At which strain along [0001] under uniaxial stress does the volume per atom of CdS (wurtzite) come to 24.784 Å³, within 0.010 Å³? We settle this by calculations with PBEsol in Quantum ESPRESSO. Calculations are available only at the following settings: 0, +1, +2 and +3 %.

At 0 %, the first run gives 24.705 Å³.

With the result too low, we can rely on a simple physical fact: stretching a crystal usually gives it more volume. The setting that this suggests next is +2 %, and it gives 24.877 Å³.

A straight line through the last two runs reaches the target at about +0.9 %. The nearest available setting is +1 %, which gives 24.790 Å³.

This is close enough to 24.784 Å³ to end the search, which took three runs in total.